Which of 13 crystals of four elements has a minimum direct gap of 4.4 eV, to within 0.1 eV? The minimum direct gap is calculated with HSE06@PBE in GPAW 26.7.0, one candidate at a time. Crystal structures were relaxed with PBE before these calculations.

The table lists the mean atomic mass of each candidate, which is already known.

| candidate | structure | mean atomic mass (u) |
|---|---|---|
| NaLiTa2O6 | P4/mmm | 48.78 |
| GaIn2BP4 | Pm | 54.26 |
| HfPbSO2 | P4/mmm | 89.95 |
| Mg3Zn4CdTe8 | Pm | 91.73 |
| Hf2SiGeO8 | Cmmm | 48.81 |
| HfSi2SnO8 | C2 | 40.11 |
| LaYGa2O6 | P-3m1 | 46.33 |
| Mg2ZnCdSe4 | Pm | 67.79 |
| LaLuAl2O6 | I-42m | 46.38 |
| K2Si2Pb2O7 | P-3 | 50.83 |
| RbLiNb2O6 | R3 | 37.42 |
| Mg4SiSnO8 | F-43m | 26.57 |
| CaMgPI | R3m | 55.56 |

Among crystals of four elements, a higher mean atomic mass has mostly gone with a smaller minimum direct gap in earlier results. The search uses this as a guide, within crystals of four elements.

For RbLiNb2O6, the first candidate, the minimum direct gap is 6.0 eV. That is too high, so next comes a crystal with a higher mean atomic mass: CaMgPI, at 55.56 u. It gives 3.1 eV. A straight line through the last two results puts the target at a mean atomic mass of about 47.43 u. Of those left, LaLuAl2O6 comes nearest (46.38 u) and gives 5.6 eV. On a linear estimate the target needs a mean atomic mass of about 50.79 u. Among the remaining candidates, K2Si2Pb2O7 is closest at 50.83 u. Its result is 4.4 eV. Having found the crystal that meets the target, the search stops after four runs.